My goal was to find, among 13 crystals of space group R3m, one whose mean nearest-neighbour distance comes to 2.3900 Å within 0.0300 Å. I ran CHGNet 0.3.0 calculations in the chgnet package for one candidate at a time.

I already had the mean atomic mass for all of them:

| candidate | mean atomic mass (u) |
|---|---|
| CdHgTeS | 118 |
| Al5As3P2 | 42 |
| NiSe | 69 |
| GaAlN2 | 31 |
| GaInSb2 | 107 |
| GeSnTeS | 88 |
| GaInP2 | 62 |
| MgAlGaO4 | 26 |
| InAlN2 | 42 |
| LuCrFeO4 | 50 |
| GaInN2 | 53 |
| SrZrHfSnO6 | 57 |
| GaInAs2 | 84 |

From what we already know about crystals of space group R3m, a larger mean nearest-neighbour distance usually comes with a higher mean atomic mass. That guided the next pick.

First up was GaInN2, at 2.0146 Å. Too low. Next I took GaInAs2, whose mean atomic mass is higher (84 u), and got 2.5421 Å. A linear estimate from the two latest results gives a mean atomic mass near 75 u. I picked NiSe, whose mean atomic mass of 69 u is closest, and found 2.3963 Å. So this one fits, and I did not need to look further.